Task: find the strain along [110] under uniaxial stress at which Ag (fcc) has a density of 10.04 g/cm³ ± 0.01 g/cm³, using PBE in the unnamed code. Runs can be done only at 0, +1.2, +2.4 and +3.6 %.

A first calculation at +2.4 % yields 9.97 g/cm³. The value so far is too low. Since stretching a crystal usually lowers its density, the next setting is +1.2 %, which gives 10.01 g/cm³. A straight line through the last two results points to roughly +0.3 %. We take 0 %, the nearest setting available, and get 10.04 g/cm³. That meets the target 10.04 g/cm³ within the tolerance. Search complete after three runs.